# A search for a set volume per atom across crystals of space group Cm

The task is to find which of 9 crystals of space group Cm has a volume per atom of 12.62 Å³, within 0.50 Å³. We calculate the volume per atom one candidate at a time with LDA in VASP 6.6.1. The following table gives the mean atomic mass of every candidate.

| candidate | mean atomic mass (u) |
|---|---|
| Al3InN4 | 31.47 |
| In2SbAs | 106.58 |
| NaLaMnMoO6 | 40.88 |
| ScAl3N4 | 22.74 |
| Ta3Au2AsO13 | 64.19 |
| Si7C | 26.08 |
| CsMgBiO3 | 69.03 |
| BN | 12.41 |
| GaInP2 | 61.62 |

Among crystals of space group Cm, those with a higher mean atomic mass mostly have a larger volume per atom, according to earlier results. We use this to choose the next candidate. The first calculation, for Si7C, returns a volume per atom of 16.86 Å³. That is too high, so the next candidate has a lower mean atomic mass: BN, at 12.41 u. It gives 8.59 Å³. Fitting a straight line to the last two points gives a mean atomic mass of roughly 19.07 u. Of the remaining crystals, ScAl3N4 comes closest at 22.74 u. It yields 11.09 Å³. The search ends without a match. The results so far and the search rule put the wanted crystal at a mean atomic mass between 22.74 u and 26.08 u, but no untried candidate falls in that range. The closest result belongs to ScAl3N4, at 11.09 Å³.